This search covers 11 crystals of space group Pmn2_1 that contain germanium. The aim is a formation energy of -0.47 eV/atom, with a tolerance of 0.01 eV/atom, and the formation energy is computed with LDA in SIESTA for one candidate at a time. The table below lists the volume per atom of each candidate, taken from earlier calculations.

| candidate | volume per atom (Å³) |
|---|---|
| TiNiSiGe | 13.18 |
| CoPtSiGe | 13.61 |
| Pt2SiGe | 15.36 |
| TiCoSiGe | 12.98 |
| Pd2SiGe | 14.92 |
| TiNiGe2 | 14.09 |
| Ni2SiGe | 12.22 |
| PdPtSiGe | 15.13 |
| NiPtSiGe | 13.86 |
| PtRuSiGe | 14.46 |
| TiPdSiGe | 14.54 |

A useful guide comes from earlier results for crystals of space group Pmn2_1 that contain germanium: where the volume per atom is larger, the formation energy is mostly lower. The search begins with Pd2SiGe, with a formation energy of -0.53 eV/atom. This falls short of the target. A candidate with a smaller volume per atom is needed, and NiPtSiGe, with a volume per atom of 13.86 Å³, gives -0.48 eV/atom. This crystal is the one we were looking for, so the search stops here.